The goal is a lattice parameter a of 7.46 Å, within 0.01 Å, for Y2AlFeO6 (Fm-3m). The setting to adjust is the pressure, and each run uses SevenNet-l3i5 in SevenNet 0.13.0. The settings that can be run are 0, 5, 10 and 20 GPa, and nothing in between.

The first run, at 0 GPa, gives 7.57 Å. So far the result is too high, and it is known that pressure usually shortens the lattice parameters. The search therefore continues with 5 GPa and obtains 7.52 Å. Next, a linear estimate from the last two runs gives about 11.0 GPa, so the run is made at 10 GPa. It gives 7.47 Å. Since this is within the tolerance, no further runs are needed. In total the search took three runs.